### Selection of a crystal with a given Young's modulus from crystals that contain tantalum

Target: Young's modulus of 321.1 GPa, tolerance 9.0 GPa. Candidates: 11 crystals that contain tantalum. Method: PET-MAD-S 1.6. Program: UPET. Calculations are made one candidate at a time. The candidates and their formation energy, as obtained in earlier calculations:

| candidate | formation energy (eV/atom) |
|---|---|
| Ta2S5 (Pbam) | -0.820 |
| Ta2Nb2N5 (Cm) | -1.279 |
| Ta2Nb2CN3 (P3m1) | -1.027 |
| SrTaNb2C6 (Cm) | -0.047 |
| SrTa3C6 (R3m) | -0.023 |
| TaNbBi2 (Imm2) | 0.349 |
| TaPtSi2 (Pmn2_1) | -0.411 |
| TaNbSi4 (P2) | -0.498 |
| Ta2NbRu3 (P4/mmm) | -0.329 |
| HfTaNbN3 (I4mm) | -1.408 |
| TaVRu2 (P4/mmm) | -0.330 |

The choice is guided by earlier results for crystals that contain tantalum: in these, the Young's modulus is mostly lower where the formation energy is higher.

Run 1, SrTa3C6: 106.0 GPa.

To raise the result, Ta2S5 is chosen, whose formation energy is lower (-0.820 eV/atom). Its value is 32.2 GPa.

For Ta2S5, the deviation from the target increased, against the expected tendency. This shows that formation energy is not the only factor. The search proceeds. To raise the result, HfTaNbN3 is chosen, whose formation energy is lower (-1.408 eV/atom). Its value is 316.8 GPa.

The search is complete: the crystal sought has been identified after three runs.